### Search for a wanted mean nearest-neighbour distance among crystals of three elements

Among 8 crystals of three elements, the task is to find one with a mean nearest-neighbour distance of 3.2991 Å, within 0.0200 Å. The mean nearest-neighbour distance is calculated with PET-MAD-S 1.6 in UPET, one candidate at a time.

The table below lists the mean atomic mass of each candidate, which is already known.

| candidate | mean atomic mass (u) |
|---|---|
| La2YCd3 (P-3m1) | 117.3 |
| Na2BrF (Pmmn) | 36.2 |
| TiSiGe (P2/c) | 49.5 |
| CuGe2N3 (Cmc2_1) | 41.8 |
| LiCrRu2 (Heusler) | 65.3 |
| LiNbP2 (R-3m) | 40.4 |
| Sc4GaN5 (C2/m) | 32.0 |
| ZrV2N3 (P-3m1) | 39.2 |

The selection is guided by a trend seen in earlier results for crystals of three elements: a higher mean atomic mass mostly comes with a larger mean nearest-neighbour distance.

1. The first candidate is LiNbP2, and its mean nearest-neighbour distance comes out at 2.5597 Å.
2. That is too low. A candidate with a higher mean atomic mass is needed, so LiCrRu2 (65.3 u) comes next and gives 2.5102 Å.
3. With LiCrRu2, the value moved away from the target despite the rule of thumb, so the mean atomic mass is not the whole story. The search carries on from here. Since the value is too low, the next choice is La2YCd3, with a higher mean atomic mass of 117.3 u. The result is 3.2875 Å.

This is the crystal the search was looking for.